The task is to pick out, from 9 crystals that contain zinc, a crystal whose band gap is 2.777 eV within 0.100 eV. Each candidate is calculated in turn with PBEsol, using SIESTA. The relaxation of the structures was done separately, with PBE, before these calculations.

Below, each candidate is listed with its mean atomic mass, which was known beforehand.

| candidate | structure | mean atomic mass (u) |
|---|---|---|
| MgZn3SeS3 | Amm2 | 49 |
| ZnCo4Pb | P-6m2 | 85 |
| ZnCuS4 | P2_1/c | 43 |
| Mg4ZnO5 | Immm | 24 |
| Sc3Zn2GaO8 | R-3m | 33 |
| Nb3Zn4W3 | Amm2 | 109 |
| MnZnSe2 | R3m | 70 |
| ZnGaHgP2 | P2/m | 80 |
| MgZn4CdO6 | P3m1 | 41 |

For crystals that contain zinc, earlier results suggest that the mean atomic mass and the band gap mostly move in opposite directions: a higher mean atomic mass tends to mean a smaller band gap. I chose the candidates with this in mind. First came ZnGaHgP2. Its band gap came out at 0.000 eV. That is too low, so the next candidate has a lower mean atomic mass: Mg4ZnO5, with 24 u. It gave 3.112 eV. A straight line through the last two results puts the target at a mean atomic mass of about 30 u. Of the candidates left, Sc3Zn2GaO8 comes nearest, at 33 u, and it gave 2.834 eV. That matches the target of 2.777 eV within the tolerance, so this is the crystal I was looking for. It took three runs to find it.